Biaxial strain in the (001) plane as a handle on the density of HfCoNiSi2 (I-4m2)

So, for HfCoNiSi2 (I-4m2), we're looking for the biaxial strain in the (001) plane where the density comes out at 9.023 g/cm³, within 0.010 g/cm³. Each run is a PBEsol calculation in VASP. The runs available to us cover -2.4, -1.6, -0.8 and 0 %, and nothing in between.

At 0 %, the first calculation comes out at 8.945 g/cm³. With the value too low, and given that stretching a crystal usually lowers its density, the next setting to try is -1.6 %. It gives 9.099 g/cm³. If the change were linear, the target would be at about -0.81 %. Nearest to that is -0.8 %, and the run there gives 9.020 g/cm³. That is within the tolerance, so we stop.